For AlCuNCl (P3m1), the thickness of a film with (11-20) faces that gives a surface energy of 0.904 J/m² within 0.009 J/m² is determined with PBE, using VASP. No settings other than 4.9, 6.5, 8.1 and 9.7 Å can be used for runs.

The initial calculation is performed at 6.5 Å and yields 0.761 J/m². This is too low, and one run does not show which way to go, so a second run is made at 8.1 Å. It gives 0.756 J/m². Since the last step was in the wrong direction, 4.9 Å is tried instead. It yields 0.909 J/m². The target of 0.904 J/m² is thereby met within the tolerance. No further runs are needed.